## Searching crystals of space group Imm2 that contain sulfur for a target density

Among 13 crystals of space group Imm2 that contain sulfur, we looked for a density of 6.49 g/cm³, within 0.20 g/cm³. The density was computed with SevenNet-0 in SevenNet 0.13.0 for one candidate at a time.

Below, the candidates are listed with their known mean atomic mass.

```
candidate,mean atomic mass (u)
ZnCd2TeS2,80.32
Nb2SiS,61.49
Nb2GeS,72.63
GeSb2Te3S,104.43
GeBi2Te3S,129.35
Cd2HgS3,86.93
Na3LiZn2S4,33.49
Ag2GeTeS2,80.02
Be8S7O,19.53
Li4Ag4S3O,47.62
Li4Ag4SO3,44.94
Ti2SO,35.95
MgHg2Te2S,118.79
```

For crystals of space group Imm2 that contain sulfur, earlier results show that the density is mostly higher where the mean atomic mass is higher. The search made use of this.

For MgHg2Te2S, the first candidate, the density is 6.11 g/cm³.

The result falls short of the target. GeBi2Te3S, with its higher mean atomic mass of 129.35 u, gives 6.55 g/cm³.

It is therefore the crystal we were looking for. The search took two runs.